Searching crystals of 5 elements for a target formation energy

This search goes through 10 crystals of 5 elements until one reaches a formation energy of -0.7790 eV/atom within 0.1000 eV/atom. Calculations use MACE-MPA-0 in MACE 0.3.16, one candidate at a time.

The table lists the mean nearest-neighbour distance of each candidate, taken from earlier calculations.

| candidate | structure | mean nearest-neighbour distance (Å) |
|---|---|---|
| Ba2Ca2HfTi3O12 | P-4 | 2.1176 |
| AlGa3In2As3P3 | Cm | 2.4533 |
| Ta3Nb2VAsP5 | Cm | 2.4727 |
| LuYSc2Ta4O16 | C2 | 1.9648 |
| Li4GeSn3N4O4 | P1 | 1.9267 |
| KSrTaNbO6 | F-43m | 2.1885 |
| ScGeBiTe2Se2 | Pmm2 | 2.7621 |
| Mg2ZnCdS2O2 | Pm | 2.1344 |
| Al2B2Sb2AsP | R3m | 2.2077 |
| CsKH4SO5 | Cm | 1.4867 |

In earlier results for crystals of 5 elements, the formation energy is mostly higher where the mean nearest-neighbour distance is larger. The search relies on this within these crystals. The first candidate is CsKH4SO5, with a formation energy of -1.5071 eV/atom. The result is below the target. We move to a larger mean nearest-neighbour distance and try Li4GeSn3N4O4 (1.9267 Å), which gives -1.0517 eV/atom. The last two results, on a straight line, reach the target at a mean nearest-neighbour distance of about 2.1902 Å. We take KSrTaNbO6 (2.1885 Å), the nearest remaining, and get -2.8755 eV/atom. The result for KSrTaNbO6 moved away from the target, against the rule of thumb, so the mean nearest-neighbour distance is not all that counts. Since the value is too low, we choose ScGeBiTe2Se2, whose mean nearest-neighbour distance is larger at 2.7621 Å. The result is -0.5823 eV/atom. Above the target, so the search turns to a smaller mean nearest-neighbour distance. Ta3Nb2VAsP5, at 2.4727 Å, yields -0.8334 eV/atom. It is the crystal that was looked for, found after five runs.